### Searching among crystals that contain silicon for a crystal with a set minimum optical phonon frequency

The task is to find, among 9 crystals that contain silicon, one with a minimum optical phonon frequency of 67.07 cm⁻¹ to within 7.00 cm⁻¹. I run PW91 in VASP 6.6.1 for one candidate after another.

The volume per atom of each candidate is known from earlier calculations and is listed below.

```
candidate  structure  volume per atom (Å³)
ZrSiS         P4/nmm                17.185
SnSiO4          Cmmm                10.207
CoSi2       fluorite                12.870
Si7Ge8Sn       P-4m2                22.996
SiGe3            R3m                23.076
Si3Ge           P3m1                21.231
CrSi2       fluorite                15.183
Si7Ge          P-43m                20.833
SiGe            Pmma                22.109
```

For crystals that contain silicon, earlier results link a larger volume per atom to a lower value of minimum optical phonon frequency in most cases. I pick candidates with this in mind.

The search begins with SiGe. Its minimum optical phonon frequency is 99.17 cm⁻¹. That is too high, so I take a crystal with a larger volume per atom next: SiGe3, whose volume per atom is 23.076 Å³. It gives 67.58 cm⁻¹. This is the crystal I was looking for, so the search ends here.